### Search among crystals of two elements for a target mean nearest-neighbour distance

To identify a crystal with a mean nearest-neighbour distance of 2.83 Å (tolerance 0.03 Å) among 12 crystals of two elements, candidates were calculated sequentially with revPBE in GPAW 26.7.0. The mean atomic mass of each candidate is already known and is listed below.

| candidate | mean atomic mass (u) |
|---|---|
| NbC (rock salt) | 52 |
| YZn (CsCl type) | 77 |
| TaGe (P6_3/mmc) | 127 |
| TiFe (CsCl type) | 52 |
| Al2Mo (I4/mmm) | 50 |
| Sn3N4 (Fd-3m) | 59 |
| AlNi (P4/mmm) | 43 |
| ZrN (rock salt) | 53 |
| Pt3Sn (Cu3Au type) | 176 |
| ZrO2 (rutile) | 41 |
| PdPt2 (P-3m1) | 166 |
| ZrCu (CsCl type) | 77 |

The selection uses a trend from earlier results for crystals of two elements: where the mean atomic mass is higher, the mean nearest-neighbour distance is mostly larger.

For ZrN, the first candidate, the calculated mean nearest-neighbour distance is 2.30 Å. The result falls short of the target. The next candidate has a higher mean atomic mass: TaGe (127 u), which gives 2.57 Å. Since the value is below the target, PdPt2 is chosen next for its higher mean atomic mass of 166 u. It yields 2.81 Å. The crystal therefore matches the target, and no further candidates are needed.